**Matching a wanted density of states near the Fermi level within a set of crystals of space group R3m**

Calculations with MS2 in VASP were made one candidate at a time to find which of 8 crystals of space group R3m had a density of states near the Fermi level of 0.426 states/eV per atom, with a tolerance of 0.008 states/eV per atom. The crystal structures had been relaxed beforehand with rev-vdW-DF2.

The mean atomic mass of each candidate was already known and is listed in the following table.

| candidate | mean atomic mass (u) |
|---|---|
| NbSi4Ge4C | 51 |
| GaGe2BiTe5 | 118 |
| Si4Ge4PbC | 62 |
| GaInGe2Te5 | 108 |
| HfSi4Ge4C | 59 |
| Ga2TeSe2 | 85 |
| ZrSi4Ge4C | 51 |
| GePb5C4 | 116 |

Among crystals of space group R3m, a higher mean atomic mass had mostly gone with a lower density of states near the Fermi level in earlier results. The choice of candidates followed this trend.

For GaInGe2Te5, the first candidate, the density of states near the Fermi level was 0.277 states/eV per atom.

The result fell short of the target, and a candidate with a lower mean atomic mass was chosen, HfSi4Ge4C at 59 u. This gave 0.428 states/eV per atom.

With this, the crystal in question had been found, and the search concluded.